# Adjusting strain along [11-20] under uniaxial stress to reach a target volume per atom in SiSn (P-3m1)

At which strain along [11-20] under uniaxial stress does SiSn (P-3m1) have a volume per atom of 26.989 Å³, to within 0.030 Å³? Calculations with HSE06 in VASP are used to answer this. For now, the runs are limited to the settings -2, -1, 0, +1 and +2 %.

A first run at +1 % comes out at 27.160 Å³.

At present the value is too high. Physics tells us that stretching a crystal usually gives it more volume, so 0 % comes next. Its result is 27.001 Å³. Being within the tolerance, this result concludes the search.